## Tuning Mo2SeS3 (P3m1) to a target mean nearest-neighbour distance by way of the strain along [1-100] under uniaxial stress

Goal: find the strain along [1-100] under uniaxial stress at which the mean nearest-neighbour distance of Mo2SeS3 (P3m1) reaches 2.4199 Å, within 0.0010 Å. Calculations with MACE-MPA-0+D3(BJ) in MACE answer this. Possible settings: -3, -1.5, 0, +1.5 and +3 % only.

At 0 % the result is 2.4297 Å. Next run: −3 %, chosen because the value is too high and stretching a crystal usually moves its atoms apart. It gives 2.4098 Å. A linear estimate from the last two runs points to about −1.5 %. The closest available setting, −1.5 %, gives 2.4196 Å. This is within the tolerance, so the search ends.